Out of 12 crystals that contain titanium, one with a formation energy of -0.858 eV/atom is sought, within 0.090 eV/atom. Each candidate is calculated in turn with PBEsol in Quantum ESPRESSO.

The mean nearest-neighbour distance of each candidate is known from earlier calculations:

```
candidate       structure  mean nearest-neighbour distance (Å)
TiNiSi       half-Heusler                                 2.39
Li4ZrTi3             I4mm                                 2.82
Ti2GaRh              Pmmm                                 2.70
Sc7Ti               P-6m2                                 3.10
TiCo6Si3Ge3          P3m1                                 2.37
TiNbPb2O6          P4/mmm                                 2.13
Zr2Hf2TiN5           R-3m                                 2.22
TiCo6Si3Ge3          P6mm                                 2.36
TiFe2O4            spinel                                 1.91
TiSnS4              P-4m2                                 2.44
Ti2NbVSi4            Pmmm                                 2.53
ZrTiGe2O6           Fm-3m                                 2.11
```

Previous results for crystals that contain titanium suggest a link: a larger mean nearest-neighbour distance mostly comes with a higher formation energy. The choice of candidates follows this.

The first candidate is Zr2Hf2TiN5. Its formation energy comes out as -1.947 eV/atom. The value lies below the target, so the next candidate needs a larger mean nearest-neighbour distance. Ti2GaRh, with 2.70 Å, gives -0.620 eV/atom. A linear estimate through the last two points gives a mean nearest-neighbour distance of about 2.61 Å. The nearest candidate still untried is Ti2NbVSi4, at 2.53 Å, and it gives -0.513 eV/atom. For Ti2NbVSi4 the value went the wrong way, contrary to the rule of thumb. The mean nearest-neighbour distance alone does not decide the outcome, and the search continues. Since the value is too high, TiNiSi is chosen next for its smaller mean nearest-neighbour distance, 2.39 Å. It gives -0.812 eV/atom. This crystal meets the target, which ends the search after four runs.